# Setting the lattice parameter c of PdPb2 (I4/mcm) by variation of pressure

The aim was to find the pressure at which the lattice parameter c of PdPb2 (I4/mcm) reached 5.792 Å, within 0.002 Å. This was determined by calculations with PBEsol in VASP 6.6.1. Runs were possible only at the following settings: 0, 0.5, 1 and 2 GPa.

The initial setting was 0 GPa, for which 5.815 Å was obtained. The current value was too high, and because pressure usually shortens the lattice parameters, the search turned to the side this implied. At 1 GPa the result was 5.792 Å. This met the target of 5.792 Å within the tolerance, and no further runs were made.